For NiO (rock salt), the question is which volume per atom gives a pressure of -11.0 GPa within 0.9 GPa. It is answered with r2SCAN calculations, run in VASP 6.6.1. Calculations can be run only at the settings 8.62, 9.186, 9.269 and 9.327 Å³, so the answer has to be taken from among these values.

A first run is made at 9.269 Å³. It gives -14.0 GPa. Here the value is too low, and a smaller volume means a higher pressure. This points to 9.186 Å³ as the next setting, which yields -11.4 GPa. This meets the target of -11.0 GPa within the tolerance, and no further runs are needed.